This entry determines, by LDA calculations in CP2K, the biaxial strain in the (001) plane at which Al3GaO6 (Pm) attains a band gap of 3.14 eV within 0.02 eV. The structures used here had been relaxed beforehand with PBEsol, not with the method of the calculations themselves. Calculations can be done at 0, +0.8, +1.6 and +2.4 % and at no other settings.

I start at 0 % and obtain 3.26 eV.

I began at an extreme setting, and the value came out too high. That leaves the settings on a single side, and of these I take +0.8 % next. The result is 3.14 eV.

The result falls inside the tolerance, and I stop the search at this point.